Here the task is to find, among 11 crystals of space group Pmn2_1, a crystal with a formation energy of -0.3773 eV/atom, within 0.0600 eV/atom. The formation energy is calculated in VASP with PBE, candidate by candidate.

Earlier calculations give the volume per atom of each candidate, as listed below.

| candidate | volume per atom (Å³) |
|---|---|
| TiVCo2Si2 | 12.5 |
| AuPdGe2 | 18.1 |
| NiPtSi2 | 13.9 |
| CoAgSnSb | 19.7 |
| Ag2As2PBr | 25.9 |
| Ca2CoNi6P4 | 13.4 |
| Li3BiO4 | 12.4 |
| CoIrSi2 | 13.1 |
| GaAlAs2 | 23.7 |
| HfMoO5 | 14.5 |
| TaNiSi2 | 13.4 |

Earlier results for crystals of space group Pmn2_1 show that those with a larger volume per atom mostly have a higher formation energy. This relation guides the choice among the candidates. The first candidate is TiVCo2Si2, whose formation energy comes out as -0.7027 eV/atom. Since the value is too low, HfMoO5 is chosen next for its larger volume per atom of 14.5 Å³. It yields -2.5446 eV/atom. With HfMoO5, the value moved away from the target instead of toward it. Evidently the volume per atom is not the only factor, and the search goes on. Since the value is too low, Ag2As2PBr is chosen next for its larger volume per atom of 25.9 Å³. It yields 0.0504 eV/atom. By a linear estimate, a volume per atom of about 24.0 Å³ should meet the target. Among the remaining crystals, GaAlAs2 lies nearest with 23.7 Å³. Its result is -0.4155 eV/atom. With this result the search is complete after four runs, and this crystal is the one sought.